To see where the mean nearest-neighbour distance of Cs4SnPI3 (P-6m2) comes to 3.5093 Å within 0.0007 Å, I varied the strain along [0001] under uniaxial stress and calculated each case with PBE+D3 in CP2K. The settings available to me are 0, +0.5, +1 and +1.5 %, and nothing in between.

The first calculation was at +1 %. It came out at 3.5140 Å. The last result was too high, and since stretching a crystal usually moves its atoms apart, +0.5 % was the sensible next setting. That run gave 3.5095 Å. This is close enough to 3.5093 Å, and the search ended with that run.